The uniaxial stress of ZrO2 (Pca2_1) should come to 7.205 GPa, within 0.700 GPa. I search over the strain along [001] under uniaxial stress, with rigid-ion Morse in LAMMPS. Runs are possible at -1.6, -0.8, +0.8 and +1.6 % only.

At −0.8 % the result is −3.466 GPa. The value so far is too low. Since more stretching needs more tensile stress, I moved to +1.6 %, which gave 6.835 GPa. That meets the target of 7.205 GPa, and I end the search.